This search looks among 8 crystals that contain magnesium for a band gap of 4.29 eV, within 0.20 eV, calculating one candidate at a time with HSE03 in VASP 6.6.1. Before these calculations, all structures were relaxed with PBEsol. For every candidate, the mean atomic mass is known in advance:

| candidate | structure | mean atomic mass (u) |
|---|---|---|
| MgZnSe2 | P-6m2 | 61.91 |
| MgH2SeO5 | C2/c | 20.59 |
| MgSc2Al2CdO8 | Pm | 29.18 |
| Mg4Te2SeS | Pmm2 | 57.93 |
| Mg2CdBi2 | P-3m1 | 115.80 |
| MgGaInO4 | R3m | 38.98 |
| MgTiO3 | R-3 | 24.03 |
| MgSc4P4O | P-43m | 34.40 |

The choice is guided by earlier results for crystals that contain magnesium: those with a higher mean atomic mass mostly have a smaller band gap.

1. Starting with MgGaInO4, the band gap comes out as 3.46 eV.
2. Too low. Next comes MgSc2Al2CdO8, whose mean atomic mass is lower at 29.18 u, and it gives 4.33 eV.

This matches the target of 4.29 eV within the tolerance, and after two runs the crystal sought has been found.